In this example we want to find the biaxial strain in the (0001) plane at which the band gap of SnS2 (CdI2 type) comes to 1.11 eV, within 0.01 eV. We answer this with calculations using LDA (VWN) in FLEUR. Before these calculations, the crystal structures had already been relaxed with a different method, PBE+D3(BJ). Only -1.5, -1, -0.5 and 0 % are available as settings for the runs, and any answer must be chosen from among them.

The first run is made at 0 % and gives a value of 1.02 eV. Since the first run sat at the edge of the available settings and its value was too low, all remaining candidates lie on one side. Of these, -0.5 % comes next, and it gives 1.08 eV.

We moved the right way, but the target has not been reached yet. The next run, further on at -1 %, gives 1.12 eV. The result lies within the tolerance, which means the search is finished. Reaching 1.11 eV took three runs. Between the runs, the value would pass through exactly 1.11 eV at about -0.875 %, according to interpolation.

Before moving on, let us collect the runs we have just described in one table, keeping the order in which they were done.

| strain (%) | band gap (eV) |
|---|---|
| 0 | 1.02 |
| -0.5 | 1.08 |
| -1 | 1.12 |